Among 12 crystals of space group R3m, we look for one whose minimum optical phonon frequency comes to 178.25 cm⁻¹ within 5.00 cm⁻¹, calculating the minimum optical phonon frequency with PET-OMAD-S+D3(BJ) in UPET for one candidate after another.

Previous calculations have already established the volume per atom of the candidates, and these values are listed here.

| candidate | volume per atom (Å³) |
|---|---|
| MgSiN2 | 10.7 |
| ScAsTe2Se | 24.2 |
| HfSiC2 | 12.8 |
| AlIn4Sb3As2 | 29.8 |
| ZnCdSe2 | 24.4 |
| SbAsTe2Se | 26.0 |
| As2Te2Se | 23.9 |
| Zn2TeSe | 24.3 |
| AlBAsN | 12.1 |
| Ga7Sb2As5 | 23.5 |
| Zn5TeS4 | 20.2 |
| Ga5As4P | 21.5 |

Earlier results for crystals of space group R3m show that those with a larger volume per atom mostly have a lower minimum optical phonon frequency. This guides the choice among the candidates.

Taking AlIn4Sb3As2 as the first candidate, we obtain a minimum optical phonon frequency of 26.03 cm⁻¹. Since the result falls short of the target, we turn to a smaller volume per atom and take AlBAsN, with 12.1 Å³, which gives 149.90 cm⁻¹. Being too low, this points towards a smaller volume per atom. The candidate MgSiN2, with a volume per atom of 10.7 Å³, gives 177.99 cm⁻¹. With this value inside the tolerance, the crystal in question has been found.